The target is a band gap of 1.39 eV for Si (diamond). A deviation of up to 0.03 eV is acceptable. We change the biaxial strain in the (110) plane and calculate with SCC-DFTB in DFTB+ 25.1. Only the following settings can be chosen for a run: -1, 0, +1 and +2 %.

We begin at +2 %. The first run gives 0.79 eV. A result that is too low at the outermost setting leaves only one direction open. The subsequent run therefore used +1 %, for which the value was 1.03 eV.

The result got closer to the target. It still has not reached it. We go on to 0 % and get 1.27 eV. The direction was correct, but the step was too small. So we try -1 %. The result is 1.37 eV. This is within the tolerance. So the search stops here.